# Search over pressure for a chosen volume per atom of ZnHgTeS (R3m)

The volume per atom of ZnHgTeS (R3m) was to be brought to 26.1 Å³, within 0.2 Å³, by choosing the pressure. Each run used PBE in GPAW 26.7.0. Runs were possible only at 0, 2, 4, 6 and 8 GPa.

The first run, at 8 GPa, gave 24.7 Å³. The value so far was too low. Since pressure lowers the volume per atom, the next run used 4 GPa, which gave 26.1 Å³. As this lay within the tolerance, the search stopped here, having used two runs.